Matching a required minimum direct gap among crystals that contain selenium

Among 11 crystals that contain selenium, which one reaches a minimum direct gap of 1.7 eV within 0.1 eV? PBE0 calculations in VASP test one candidate at a time. Structural relaxation preceded these calculations and used r2SCAN.

The table lists the known mean atomic mass of every candidate.

```
candidate         mean atomic mass (u)
MgHgSe2 (P3m1)                   95.71
ZnCd5SeS5 (P31m)                 72.23
MgZn2Se2S (Imm2)                 57.51
Zn2TeSe (R3m)                    84.33
Hg6TeSeS4 (P3m1)                128.20
Mg4Te3Se (P-43m)                 69.87
CdHg2Se2S (Imm2)                117.27
Zn5SeS4 (I-4m2)                  53.41
WSe3 (P4/ncc)                   105.19
Mg2TeSe (I-42d)                  63.80
Ge7TeSe6 (C2/m)                  79.27
```

For crystals that contain selenium, earlier results link a higher mean atomic mass to a smaller minimum direct gap in most cases. The choice of the next candidate follows this trend. Starting with Mg2TeSe, the result is 3.8 eV. This is too high, so the next candidate has a higher mean atomic mass: WSe3, at 105.19 u. It gives 1.8 eV. This crystal meets the target of 1.7 eV within the tolerance and is the one that was looked for.